### Finding a crystal with a given estimated Vickers hardness among crystals that contain gallium

The aim is to find, among 13 crystals that contain gallium, one with an estimated Vickers hardness of 6.3 GPa, within a tolerance of 0.1 GPa. The calculations use MACE-MPA-0 in MACE and are done one candidate at a time. We already have the formation energy of every candidate from earlier calculations. These values are:

```
candidate,formation energy (eV/atom)
Ga3InSb3P (Pm),-0.1559
Al2Ga4P3N3 (Cm),-0.4659
Ga3As2P (P3m1),-0.3713
Al2GaInSb4 (Cm),-0.1481
Ga3AsP2 (I-4m2),-0.4010
GaIn4Sb5 (I-4m2),-0.1217
Al3Ga2AsP4 (Imm2),-0.5213
AlGa5N6 (P31m),-0.6904
Al2Ga6As7P (P3m1),-0.3926
GaAlSb2 (F-43m),-0.1675
Ga2In4Sb2AsP3 (Cm),-0.2011
Al2GaInSb4 (Pmm2),-0.1516
AlGa5AsP5 (Cm),-0.2849
```

The choice is guided by what earlier results show for crystals that contain gallium: where the formation energy is higher, the estimated Vickers hardness is mostly lower. First we calculate GaAlSb2, which gives 3.9 GPa. The value lies below the target. The next candidate, AlGa5AsP5, has a lower formation energy of -0.2849 eV/atom and yields 5.1 GPa. The last two results, joined by a straight line, suggest a formation energy of about -0.4023 eV/atom. Among those left, Ga3AsP2 (-0.4010 eV/atom) is closest. The result is 6.3 GPa. This crystal meets the target of 6.3 GPa, and the search stops after three runs.